Dependence of the mean nearest-neighbour distance of ScRu (CsCl type) on biaxial strain in the (001) plane

A search was made for the biaxial strain in the (001) plane that brought the mean nearest-neighbour distance of ScRu (CsCl type) to 2.784 Å, within 0.002 Å, using calculations with PBE in VASP. The calculations were restricted to -1.5, -0.75, 0, +0.75 and +1.5 %, and no other settings were available.

A first calculation was carried out at +1.5 % and gave 2.801 Å. The current value was too high, and because stretching a crystal usually moves its atoms apart, the search turned to the side this implied. At 0 % the result was 2.783 Å. This met the target of 2.784 Å within the tolerance, and no further runs were made.